At which share of Pt replaced by Ir does the shear modulus of Pt (fcc) come to 73 GPa, within 9 GPa? We answer this with calculations using PBEsol in Quantum ESPRESSO. The settings available for the runs were 0, 25, 50, 75 and 100 %, and no others.

The search begins at 100 %, with a result of 243 GPa. With the first run at an extreme setting and its value too high, every remaining setting lies on one side of it. Of these, we take 50 % next, and it gives 142 GPa.

Drawing a straight line through the last two results, we expect the target at about 16 %. The nearest setting we can use is 25 %. It gives 110 GPa. The direction was right, the step too small. At 0 %, further on, the result is 67 GPa. With this result inside the tolerance, we can stop the search.

Below is the full list of runs from this part of the work, in chronological order.

| share replaced (%) | shear modulus (GPa) |
|---|---|
| 100 | 243 |
| 50 | 142 |
| 25 | 110 |
| 0 | 67 |